To find which of 15 crystals that contain iron reaches a density of 4.888 g/cm³ within 0.200 g/cm³, the candidates are calculated one by one with PET-OMat-S in UPET 0.3.1.

The mean atomic mass is already known for every candidate and is listed below.

```
candidate     structure  mean atomic mass (u)
Fe3CoNi4             Pm                 57.66
AlFe2Sn           P-3m1                 64.35
MnFe2Ni5Pd4        P4mm                 73.81
La2Fe3Ru3Si4       P2/m                 71.74
NbV2FeO8           C2/m                 31.55
Sc2MnFeO6         Fm-3m                 29.67
HfFe5Ge2Sn2          Cm                 84.04
AlFeNiIr           Pmmm                 83.44
Fe5Co2PdPt2      P4/mmm                 89.37
MnGaFeCo          F-43m                 59.86
LiFe2AgO4          P2/m                 36.31
FeCo3Ni3Pd5        P31m                 78.40
AlFe2Si         Heusler                 41.69
Mn2Fe2Ni3Pt        Amm2                 74.09
FeSe           wurtzite                 67.41
```

Earlier results for crystals that contain iron show that those with a higher mean atomic mass mostly have a higher density. This guides the choice among the candidates.

First, Sc2MnFeO6 is calculated, giving a density of 4.655 g/cm³. Since the value is too low, a crystal with a higher mean atomic mass is chosen next. This is LiFe2AgO4, with 36.31 u, and it gives 4.894 g/cm³. With this result inside the tolerance, the search among crystals ends after two runs.